# Screening of point defects in crystals that contain zinc with respect to substitution energy

The aim was to find which of 11 point defects in crystals that contain zinc has a substitution energy of 1.186 eV to within 0.200 eV. Candidates were calculated one after another with MACE at the MACE-MPA-0+D3(BJ) level. The change in volume per atom of each candidate, as known from earlier calculations, is listed in the following table.

```
candidate   crystal structure                                                               defect  change in volume (%)
ZnCdO2                   P3m1                                           Al-doped, cell of 32 atoms                  −0.4
ZnHg2Te3                   C2                                           In-doped, cell of 24 atoms                  −0.3
Cu2ZnSnS4               I-42m                                           Ga-doped, cell of 32 atoms                  −1.6
MgZnCl4                  C2/m  Bi-doped, +1.6% biaxial strain in the (100) plane, cell of 36 atoms                   2.6
ZnHgTeS                  Pmm2                                           As-doped, cell of 32 atoms                  −1.5
Zn5Te4Se                  R3m                                           Au-doped, cell of 40 atoms                   0.7
Mg2ZnCdO4                P4mm                                            P-doped, cell of 32 atoms                   5.0
ZnF2                   rutile                                           Cu-doped, cell of 24 atoms                  −0.4
ZnCdTe2                  P3m1                                           In-doped, cell of 32 atoms                  −0.3
ZnHg3Se2S2               Pmm2                                            P-doped, cell of 32 atoms                  −0.1
MgZn4CdO6                P3m1                                            S-doped, cell of 36 atoms                   2.7
```

Candidates were selected with the help of earlier results for point defects in crystals that contain zinc, which show that a larger change in volume per atom mostly coincides with a higher substitution energy. For Ga-doped Cu2ZnSnS4, the first candidate, the substitution energy was calculated as −0.736 eV. A crystal with a larger change in volume per atom was required, since the result was too low. For P-doped ZnHg3Se2S2, with −0.1 %, the calculation yielded 1.105 eV. This crystal matches the target of 1.186 eV within the tolerance and was accordingly taken as the result of the search.